**Finding the biaxial strain in the (11-20) plane that gives MgZn3O4 (P3m1) a set strain normal to the plane**

The task was to find the biaxial strain in the (11-20) plane that brought the strain normal to the plane of MgZn3O4 (P3m1) to 1.1 %, within 0.1 %. Calculations were done with PBEsol in VASP 6.6.1. Only the settings -1, -0.5, +0.5 and +1 % were accessible to the calculations.

We started at +1 %, which gave -1.1 %. The result so far was too low. It is known that a crystal that is stretched in a plane usually gets thinner across it, so -0.5 % was chosen next and gave 0.6 %. A linear estimate from the last two runs put the target near -0.94 %, so we ran at -1 %, the closest setting available. It gave 1.1 %. It was within the tolerance, so the search stopped there.

The following table records each run in the sequence in which it was performed.

| strain (%) | normal strain (%) |
|---|---|
| 1 | -1.1 |
| -0.5 | 0.6 |
| -1 | 1.1 |